# Locating a target maximum zone-centre phonon frequency without LO shift among crystals that contain lithium

Calculations with PBEsol in VASP, one candidate at a time, are to find which of 9 crystals that contain lithium has a maximum zone-centre phonon frequency without LO shift of 863.07 cm⁻¹ within 9.00 cm⁻¹.

The candidates and their known mean atomic mass are these:

```json
[
  {"candidate": "Li3VTe3S (R3m)", "mean atomic mass (u)": 61},
  {"candidate": "Li2GaIr (F-43m)", "mean atomic mass (u)": 69},
  {"candidate": "Na3LiBr4 (P-43m)", "mean atomic mass (u)": 49},
  {"candidate": "LiYSe2 (R-3m)", "mean atomic mass (u)": 63},
  {"candidate": "CaLiNbPbO6 (F-43m)", "mean atomic mass (u)": 44},
  {"candidate": "NaLiAl2Se4 (C222_1)", "mean atomic mass (u)": 50},
  {"candidate": "CaLiSn2 (F-43m)", "mean atomic mass (u)": 71},
  {"candidate": "LiIn2Pd (Heusler)", "mean atomic mass (u)": 86},
  {"candidate": "LiAlSe2 (R3m)", "mean atomic mass (u)": 48}
]
```

Among crystals that contain lithium, a higher mean atomic mass has mostly come with a lower maximum zone-centre phonon frequency without LO shift in earlier results, which guides the selection.

The search starts with CaLiSn2, which gives 235.78 cm⁻¹. The result is too low, which points to a lower mean atomic mass. The next candidate is therefore LiAlSe2, with a mean atomic mass of 48 u, and it gives 463.05 cm⁻¹. Since the result is too low, CaLiNbPbO6 is taken next, with its lower mean atomic mass of 44 u. It gives 868.88 cm⁻¹. This crystal is therefore the one sought, found after three runs.